At which strain along [100] under uniaxial stress does the density of W2MoSi6 (C222) reach 8.659 g/cm³, within 0.006 g/cm³? This is answered with PET-OMAD-S calculations in UPET 0.3.1. The accessible settings are limited to 0, +0.8, +1.6 and +2.4 %, and no intermediate values can be run.

The search starts at 0 %, which gives 8.780 g/cm³. So far the result is too high, and stretching a crystal usually lowers its density. This points to +0.8 % as the next setting, which yields 8.740 g/cm³. Next, a linear estimate through the last two runs gives about +2.42 %, so the run is made at +2.4 %, the nearest available. It gives 8.659 g/cm³. Here the result falls within the tolerance, which concludes the search.